We searched among 8 crystals of three elements for one with a transverse speed of sound of 8.49 km/s, within 0.20 km/s, calculating the transverse speed of sound with PBEsol in Quantum ESPRESSO 7.5 for one candidate at a time. The candidates and their mean nearest-neighbour distance, taken from earlier calculations, are summarised in the following table.

```
candidate          mean nearest-neighbour distance (Å)
Ti2VB6 (R-3m)                                   1.9292
Ba6GeO8 (Fm-3m)                                 2.3615
AlB3N4 (P-43m)                                  1.6372
Ca2NCl (R-3m)                                   2.5427
TiTa2Ru3 (P4/mmm)                               2.6776
TaW2N3 (P-6m2)                                  2.1893
SiGeO4 (Cmmm)                                   1.8091
Be4TeS3 (P-43m)                                 2.1606
```

Among crystals of three elements, earlier results indicate that a larger mean nearest-neighbour distance is mostly accompanied by a lower transverse speed of sound. This relation was used to select the next candidate. The first candidate, Ti2VB6, gives a transverse speed of sound of 7.36 km/s. This is below the target, so we turned to a crystal with a smaller mean nearest-neighbour distance, namely SiGeO4 (1.8091 Å), which gives 5.61 km/s. Against the rule of thumb, SiGeO4 yields a value further from the target, so the mean nearest-neighbour distance alone cannot account for the trend. We continued with the candidates still left. As the value lies below the target, the search continued with AlB3N4, which has a smaller mean nearest-neighbour distance of 1.6372 Å and gives 8.42 km/s. AlB3N4 meets the target with 8.42 km/s, after three runs in total.